## Mean nearest-neighbour distance of Zr3HfN4 (P-3m1) as a function of pressure

The aim is to find the pressure at which the mean nearest-neighbour distance of Zr3HfN4 (P-3m1) reaches 2.239 Å, within 0.001 Å. Calculations with PBEsol in SIESTA are used to answer this. Runs can be carried out at 0, 4, 8 and 12 GPa, and at no other settings.

Starting at 0 GPa, the calculation returns 2.270 Å. As the result is too high and pressure usually brings the atoms closer together, the search moves to 4 GPa. That run gives 2.259 Å. A straight line through the last two runs reaches the target at about 11.3 GPa. The nearest available setting is 12 GPa, which gives 2.240 Å. This lies within the tolerance, and the search ends.